This entry records a search for the strain along [1-100] under uniaxial stress that brings the volume per atom of Si3N4 (P6_3/m) to 10.52 Å³, with a tolerance of 0.01 Å³. Each run uses PET-OMat-S in UPET 0.3.1. Calculations are available only at -2.4, -1.2, 0, +1.2 and +2.4 %.

Starting at 0 %, the result is 10.62 Å³.
At this stage the result is too high. It is known that stretching a crystal usually gives it more volume, so the search moved to -1.2 %, which gave 10.56 Å³.
The last two runs, joined by a straight line, reach the target at approximately -2.0 %. The next run is therefore at -2.4 %, which gives 10.50 Å³.
No available setting reaches 10.52 Å³ within the tolerance. The adjacent settings -2.4 % and -1.2 % give results on either side of it. Setting -2.4 % is the closer, with 10.50 Å³, and a linear estimate between the two gives about -2.0 %.